**A screen of films with (10-10) faces for a given density of states near the Fermi level**

The question here is which of the 13 films with (10-10) faces comes to a density of states near the Fermi level of 0.302 states/eV per atom, to within 0.020 states/eV per atom. Calculations are done one candidate at a time, with PBEsol in Quantum ESPRESSO 7.5.

Values of mean nearest-neighbour distance from earlier calculations are listed for every candidate below.

| candidate | crystal structure | film | mean nearest-neighbour distance (Å) |
|---|---|---|---|
| ZnAu(10-10) | NiAs type | 6.8 Å | 2.54 |
| Zr2HfCN2(10-10) | P-3m1 | 5.6 Å | 2.08 |
| TaNbN2(10-10) | P-3m1 | 7.5 Å | 2.14 |
| RhPb(10-10) | P6/mmm | 16.4 Å | 2.73 |
| LaZnNi(10-10) | P-62m | 18.5 Å | 2.68 |
| Mg3Zn2CuO6(10-10) | – | 10 Å, Cu at the surface | 2.00 |
| ZrRuAs(10-10) | P-62m | 11.3 Å | 2.57 |
| YMgTl(10-10) | P-62m | 6.5 Å | 2.94 |
| BaMoS3(10-10) | P6_3/mmc | 17.3 Å | 2.58 |
| CsZrBr3(10-10) | P6_3/mmc | 13.8 Å | 2.93 |
| TiN(10-10) | NiAs type | 10.1 Å | 2.06 |
| CuAuSn2(10-10) | P-3m1 | 7.3 Å | 2.63 |
| LiC6(10-10) | P6/mmm | 7.5 Å | 1.48 |

For films with (10-10) faces, earlier results link a larger mean nearest-neighbour distance to a higher density of states near the Fermi level in most cases, so candidates were chosen with this in mind. A first calculation for RhPb(10-10) returns 0.532 states/eV per atom. The value is above the target, so TaNbN2(10-10) is chosen for its smaller mean nearest-neighbour distance of 2.14 Å. Its result is 0.455 states/eV per atom. Too high. Moving to a smaller mean nearest-neighbour distance, the search takes Mg3Zn2CuO6(10-10), at 2.00 Å, which returns 0.435 states/eV per atom. As the result exceeds the target, the next candidate has a smaller mean nearest-neighbour distance. LiC6(10-10) (1.48 Å) yields 0.312 states/eV per atom. This crystal is therefore the one sought, and the search ends here.